Below, 13 crystals that contain selenium are examined one at a time until one has a formation energy within 0.030 eV/atom of −0.492 eV/atom. Each formation energy is calculated with PET-OMat-S+D3(BJ) in UPET 0.3.1.

The table below lists the volume per atom of each candidate, taken from earlier calculations.

```json
[
  {"candidate": "Sb4Te3Se3", "structure": "P2/m", "volume per atom (Å³)": 29.1},
  {"candidate": "W3MoTeSe4S3", "structure": "Pm", "volume per atom (Å³)": 19.6},
  {"candidate": "NaIn2AgSe4", "structure": "I-4", "volume per atom (Å³)": 28.9},
  {"candidate": "Bi6Te3Se2S4", "structure": "Cm", "volume per atom (Å³)": 28.8},
  {"candidate": "BiSbTe2Se", "structure": "Cm", "volume per atom (Å³)": 31.4},
  {"candidate": "Al4SeS3", "structure": "P-3m1", "volume per atom (Å³)": 22.2},
  {"candidate": "Ga3InSe4", "structure": "P3m1", "volume per atom (Å³)": 25.6},
  {"candidate": "Ga2SeS", "structure": "P3m1", "volume per atom (Å³)": 22.9},
  {"candidate": "P2TeSeS", "structure": "C2/m", "volume per atom (Å³)": 22.3},
  {"candidate": "Mg3HgSe4", "structure": "P-43m", "volume per atom (Å³)": 26.7},
  {"candidate": "Hg8Te7Se", "structure": "Pmm2", "volume per atom (Å³)": 34.5},
  {"candidate": "ZnCd3TeSe2S", "structure": "Amm2", "volume per atom (Å³)": 27.6},
  {"candidate": "Ga6In6TeSe5S6", "structure": "P31m", "volume per atom (Å³)": 25.8}
]
```

We rely on a trend seen in earlier results for crystals that contain selenium. Those with a larger volume per atom mostly have a higher formation energy.

For the first candidate, Mg3HgSe4, the formation energy comes out as −0.949 eV/atom. Since the value falls short of the target, Hg8Te7Se was taken next because of its larger volume per atom of 34.5 Å³. The result is −0.092 eV/atom. From a linear estimate based on the last two results, the target should lie at a volume per atom of roughly 30.9 Å³. We take BiSbTe2Se, whose volume per atom of 31.4 Å³ is nearest, and get −0.216 eV/atom. The result lies above the target, so the search moves to a smaller volume per atom. ZnCd3TeSe2S, at 27.6 Å³, gives −0.494 eV/atom. The search therefore ends with this crystal.